## Tuning the strain normal to the plane of Al2Ru (Fddd) by biaxial strain in the (001) plane

Goal: find the biaxial strain in the (001) plane at which the strain normal to the plane of Al2Ru (Fddd) reaches 0.5 %, within 0.1 %. Calculated with PBEsol in the unnamed code. Settings are limited to -2, -1, +1 and +2 %. Other values cannot be run.

Initial setting -2 %. Got 1.0 %.
The result is too high. From physics, a crystal that is stretched in a plane usually gets thinner across it. So the search goes to +1 %. It gives -0.5 %.
By a straight line through the last two points, the target lies at about -1.0 %. The run at -1 %, the closest setting available, gives 0.5 %.
That is within the tolerance. We stop here.